For Al4GaAsP4 (R3m), the volume per atom depends on the pressure. Using LDA in CP2K, we search for the pressure that gives 20.2 Å³, within 0.1 Å³. Consider only 0, 2, 4, 6 and 8 GPa, since runs at any other setting are not possible here.

A first calculation at 0 GPa gives 20.4 Å³. With the value too high, the next setting is chosen on the side indicated by the fact that pressure lowers the volume per atom. This is 4 GPa, and the result is 19.5 Å³.

We next take 2 GPa, between 0 GPa and 4 GPa, whose results enclose the target. It gives 19.9 Å³. Result. Between 0 GPa and 2 GPa there is no further setting, and the target 20.2 Å³ lies between their results. Neither is within the tolerance. The best available choice is 0 GPa, which gives 20.4 Å³. Interpolating linearly, the target corresponds to about 0.8 GPa.

The runs described above are listed below in the order in which they were made.

| pressure (GPa) | volume per atom (Å³) |
|---|---|
| 0 | 20.4 |
| 4 | 19.5 |
| 2 | 19.9 |